To find which of 11 crystals that contain gallium reaches an estimated Vickers hardness of 3.6 GPa within 0.1 GPa, the candidates are calculated in turn with PET-MAD-S 1.6 in UPET 0.3.1. For each candidate, the formation energy is already known from previous calculations and is listed below.

```
candidate,structure,formation energy (eV/atom)
AlGaIn4P6,P3m1,-0.423
AlGa2SbP2,P3m1,-0.427
Ga6Sb3As2P,Cm,-0.307
Ga6Sb3AsP2,Pm,-0.304
GaInSb2,P-4m2,-0.218
GaBP2,Cm,-0.357
Ga2In4Sb3As2P,C2,-0.287
Al3GaSbAs3,Pm,-0.469
Al2Ga2InAs5,Imm2,-0.488
AlGaIn2P4,Cm,-0.482
Ga4In4As3P5,P1,-0.406
```

The choice of candidates is guided by earlier results for crystals that contain gallium: there, a higher formation energy mostly comes with a lower estimated Vickers hardness.

The first crystal to be calculated is AlGaIn4P6, and the result is 5.3 GPa.

Because the value is too high, the search turns to GaBP2, which has a higher formation energy (-0.357 eV/atom). The calculation gives 13.1 GPa.

With GaBP2, the result moved away from the target instead of toward it. The formation energy is a useful guide but not a complete one, and the search continues. To bring the value down, the next candidate should have a higher formation energy. The choice is Ga2In4Sb3As2P, at -0.287 eV/atom, which gives 4.1 GPa.

Since the value is too high, a candidate with a higher formation energy is chosen next. This is GaInSb2, whose formation energy is -0.218 eV/atom, and its result is 3.6 GPa.

That meets the target of 3.6 GPa within the tolerance, and the search stops after four runs.